I sought the pressure at which the band gap of Zn3CdTe3Se (P3m1) comes to 1.07 eV with a tolerance of 0.01 eV, running HSE06@PBE calculations in GPAW at several settings. The geometries come from an earlier relaxation with PBEsol. The available data are limited to the settings 0, 1.5, 3 and 4.5 GPa.

The first run, at 0 GPa, gives 1.00 eV. I began at one end of the range of settings, and the result there was too low. All remaining candidates lie on the opposite side, so the second run uses 1.5 GPa. It gives 1.04 eV. On a linear estimate from the last two runs, the target lies at about 2.6 GPa. The next run was therefore at 3 GPa, which is as close as the settings allow, and it gives 1.07 eV. This meets the target of 1.07 eV within the tolerance, which concludes the search.

Every run mentioned above is listed in the next table, in the sequence in which I carried them out.

| pressure (GPa) | band gap (eV) |
|---|---|
| 0 | 1.00 |
| 1.5 | 1.04 |
| 3 | 1.07 |